At which biaxial strain in the (110) plane does the minimum direct gap of HfPtGe (half-Heusler) come to 1.37 eV, within 0.01 eV? Calculations with PBEsol in VASP answer this. Runs are available only at the following settings: -1, 0, +1 and +2 %.

Run 1 at 0 %: 1.35 eV. The result is below the target. A second run at +2 % is needed to see which way to go, and it gives 0.93 eV.

The last step went in the wrong direction. The next run is at -1 %, on the other side. It gives 1.37 eV. The target of 1.37 eV is met within tolerance, and the search stops here.